## Finding the biaxial strain in the (110) plane that gives W3MoSi7Ge (I4mm) a wanted mean nearest-neighbour distance

Our aim is to tune the biaxial strain in the (110) plane until the mean nearest-neighbour distance of W3MoSi7Ge (I4mm) equals 2.6571 Å within 0.0060 Å, with every step computed using PBE in Quantum ESPRESSO 7.5. Runs can be made at -3, -1.5, 0, +1.5 and +3 %, but not at values in between or beyond these.

We begin at +1.5 %, where the calculation yields 2.6346 Å. The result up to this point is too low. It is known that stretching a crystal usually moves its atoms apart, so the setting has to be shifted accordingly, and with +3 % the calculation gives 2.6547 Å. This meets the target of 2.6571 Å within the tolerance, and so the search is finished.